**Search for the share of N replaced by As that sets the lattice parameter a of ScAlIn4N6 (P3m1)**

For ScAlIn4N6 (P3m1), the share of N replaced by As is sought at which the lattice parameter a equals 4.102 Å to within 0.040 Å. Each run uses PET-MAD-S 1.6 in UPET. The available settings are limited to 0, 33.3, 66.7, 83.3 and 100 %.

The search begins at 0 %, with a result of 3.461 Å.

The value from the first run, at the end of the range, is too low. The search therefore continues on the one remaining side with 66.7 %, which yields 3.997 Å.

Drawing a straight line through the last two results gives about 80 % for the target. We use 83.3 %, the nearest available setting, and obtain 4.126 Å.

The result lies within the tolerance, so the search stops here.